### Searching films with (10-10) faces for a target electron affinity

To determine which of 13 films with (10-10) faces has an electron affinity of 1.59 eV (tolerance 0.10 eV), successive PBEsol calculations were performed in VASP 6.6.1, one candidate at a time. Structural relaxation had been performed separately, using PBE, before the properties were calculated.

The band gap of each candidate, as obtained in earlier calculations, appears in the table below.

| candidate | crystal structure | film | band gap (eV) |
|---|---|---|---|
| KAlMo2O8(10-10) | P-3m1 | 9.7 Å | 0.59 |
| K2Si2Pb2O7(10-10) | P-3 | 5.0 Å | 3.21 |
| NaSrP(10-10) | P-62m | 13.3 Å | 0.57 |
| InN(10-10) | wurtzite | 15.5 Å | 0.16 |
| AlGa2In3As3P3(10-10) | P31m | 12.3 Å | 0.98 |
| ZnO(10-10) | – | 11 Å, Zn at the surface | 0.86 |
| HgSe(10-10) | P3_221 | 12.4 Å | 1.27 |
| Cs2BrCl(10-10) | R-3m | 8.9 Å | 3.17 |
| Sc2GaN3(10-10) | P-3m1 | 10.9 Å | 1.05 |
| CuCl(10-10) | wurtzite | 13.3 Å | 1.09 |
| AlN(10-10) | wurtzite | 13.5 Å | 2.66 |
| MgZn3O4(10-10) | – | 11 Å, Mg at the surface | 1.18 |
| TiSiC2(10-10) | P6_3mc | 14.0 Å | 0.49 |

In previous work on films with (10-10) faces, crystals with a larger band gap were found for the most part to have a smaller electron affinity. This observation informed the order in which candidates were examined.

We began with MgZn3O4(10-10), for which the electron affinity was calculated to be 3.96 eV.

To lower the value, a candidate with a larger band gap was selected. Cs2BrCl(10-10), with 3.17 eV, gave 1.90 eV.

Since the value was too high, K2Si2Pb2O7(10-10) was calculated next, its band gap of 3.21 eV being larger. The result was 1.57 eV.

This crystal thus satisfies the target of 1.59 eV and concludes the search.